Among 11 crystals that contain magnesium, a crystal is sought whose maximum zone-centre phonon frequency without LO shift lies within 30 cm⁻¹ of 896 cm⁻¹. The maximum zone-centre phonon frequency without LO shift is obtained candidate by candidate from SevenNet-l3i5 calculations in SevenNet.

The table below gives the known mean atomic mass for every candidate.

```
candidate              mean atomic mass (u)
Mg4Ga2O7 (P6_3/mmc)                      27
Ba3MgSi8 (Cmmm)                          55
Mg3Zn2CdO6 (P3m1)                        34
MgHgSe2 (P3m1)                           96
MgZnSiO4 (I2_12_12_1)                    26
MgSi2SnO7 (C2)                           28
Mg4HfSnO8 (P2/m)                         37
Mg2ScTaO6 (P4/mmm)                       37
Mg2SiGeO6 (Cc)                           25
MgZnSe2 (R-3m)                           62
Mg2ZrTiO6 (P4/mmm)                       28
```

The choice among the candidates draws on earlier results for crystals that contain magnesium, in which those with a higher mean atomic mass mostly have a lower maximum zone-centre phonon frequency without LO shift. The search started from Mg2ScTaO6, for which the calculated maximum zone-centre phonon frequency without LO shift is 818 cm⁻¹. As the value is too low, the search moved to a lower mean atomic mass, taking Mg3Zn2CdO6 (34 u). The outcome was 587 cm⁻¹. Against expectation, the value for Mg3Zn2CdO6 lies further from the target, so the mean atomic mass cannot account for everything. The search is continued nonetheless. As the value is too low, the search moved to a lower mean atomic mass, taking Mg2SiGeO6 (25 u). The outcome was 977 cm⁻¹. Joining the last two results by a straight line gives a mean atomic mass of about 27 u for the target. Among those left, Mg4Ga2O7 (27 u) is nearest, and its result was 645 cm⁻¹. The result lies below the target. Accordingly, MgZnSiO4 was selected, whose mean atomic mass of 26 u is lower. Its calculation yielded 902 cm⁻¹. This identifies the crystal sought, and no further candidates need to be examined.